We look for a crystal with a shear modulus of 45.2 GPa, allowing 3.0 GPa. There are 13 candidates, all crystals that contain oxygen. The calculations use MACE-MPA-0 in MACE 0.3.16, one candidate at a time.

Earlier calculations give the formation energy of each candidate. The table lists them.

<table>
<tr><th>candidate</th><th>structure</th><th>formation energy (eV/atom)</th></tr>
<tr><td>Mg3CdCu4O8</td><td>Pm</td><td>-1.4089</td></tr>
<tr><td>HfTi2Pb3O9</td><td>Pmm2</td><td>-2.5488</td></tr>
<tr><td>Na2TaNbO6</td><td>P4mm</td><td>-2.6820</td></tr>
<tr><td>ErTaO4</td><td>I-4m2</td><td>-3.4215</td></tr>
<tr><td>Mg4HfSiO8</td><td>C2/m</td><td>-2.9496</td></tr>
<tr><td>Cu4SiGeO8</td><td>I-4</td><td>-1.2739</td></tr>
<tr><td>Mg3Zn3Cd2O8</td><td>P3m1</td><td>-1.8833</td></tr>
<tr><td>SrNb2PbO6</td><td>P4/mmm</td><td>-2.5031</td></tr>
<tr><td>Zn6Al3GaO12</td><td>Cm</td><td>-2.0894</td></tr>
<tr><td>Hf2SiGeO8</td><td>P2/c</td><td>-3.0615</td></tr>
<tr><td>GaCuSi2O6</td><td>R3</td><td>-2.0821</td></tr>
<tr><td>LuY3O6</td><td>Cm</td><td>-3.6724</td></tr>
<tr><td>Y4HfTi2SnO14</td><td>C2/m</td><td>-3.3543</td></tr>
</table>

Earlier results for crystals that contain oxygen show that a higher formation energy mostly goes with a lower shear modulus. We use this to choose.

We begin with SrNb2PbO6 and get 57.1 GPa. This is too high, so we need a higher formation energy. Zn6Al3GaO12 has -2.0894 eV/atom. Its result is 53.1 GPa. The value is too high. A higher formation energy should help, so we try GaCuSi2O6 (-2.0821 eV/atom). It gives 47.2 GPa. The result for GaCuSi2O6 is 47.2 GPa. This meets the target of 45.2 GPa. The search took three runs.